Biaxial strain in the (10-10) plane as a handle on the in-plane stress of Al2Ga6TeSe7 (P3m1)

Here's the question: at which biaxial strain in the (10-10) plane does the in-plane stress of Al2Ga6TeSe7 (P3m1) reach -0.40 GPa, to within 0.07 GPa? We answer it with r2SCAN+D3(BJ) calculations in VASP 6.6.1. Here the choice is fixed in advance: a run is possible at -1, -0.5, +0.5 and +1 % and at no other setting.

Our first run is at +1 %, and it returns 0.66 GPa. So far the result is too high. We know that more stretching needs more tensile stress. That points us to +0.5 %, which comes out at 0.32 GPa.

Put a straight line through the last two results and it crosses the target around -0.56 %. The closest setting on offer is -0.5 %, which gives -0.36 GPa. That is within the tolerance, so we stop.